Finding the strain along [010] under uniaxial stress at which CeSi (Pnma) reaches a given transverse strain

Consider CeSi (Pnma). Calculations with SevenNet-l3i5 in SevenNet are used to find the strain along [010] under uniaxial stress at which its transverse strain equals −0.547 %, to within 0.050 %. Runs are available only at -1.6, -0.8, +0.8 and +1.6 %, and no intermediate settings may be used.

Our first run is made at −1.6 %, and it gives 0.507 %. At this stage the value is too high. It is known that a crystal that is stretched in one direction usually shrinks across it, and so the setting −0.8 % should bring the value closer to the target. The run gives 0.247 %.

The straight line through the two latest runs meets the target at about +1.64 %. Taking the nearest available setting, +1.6 %, we find −0.515 %. That is close enough to −0.547 % to meet the tolerance, and the search is therefore finished.